Among 12 single layers, the search looks for one whose ionisation energy comes to 5.79 eV, give or take 0.10 eV, calculating candidates one by one with PBE0@PBE in GPAW 26.7.0. These calculations started from structures already relaxed with rev-vdW-DF2. The table below gathers the band gap of each candidate, taken from earlier calculations.

| candidate | band gap (eV) |
|---|---|
| MoO3 | 3.93 |
| InI | 3.58 |
| WS2 | 3.06 |
| Na2ReI6 | 3.23 |
| InBr | 3.93 |
| WTe2 | 2.34 |
| GaSe | 3.48 |
| MoS2 | 3.09 |
| Sn2BiSb3Te8 | 1.38 |
| GeSnTe2 | 1.69 |
| ZrSnF6 | 7.08 |
| WSe2 | 2.88 |

In earlier calculations on single layers, a larger band gap has mostly been accompanied by a higher ionisation energy, which gives the search a sensible direction.

For Sn2BiSb3Te8, the first crystal tried, the result is 5.24 eV. Being too low, the result points towards a larger band gap, so WTe2 is tried next. Its band gap is 2.34 eV, and it yields 5.23 eV. The result for WTe2 does not follow the rule of thumb and ends up further from the target. Clearly the band gap is not everything, and the search proceeds. Being too low, the result points towards a larger band gap, so WSe2 is tried next. Its band gap is 2.88 eV, and it yields 5.71 eV. The result sits close enough to the target to settle the matter, and the search ends with this crystal after three runs.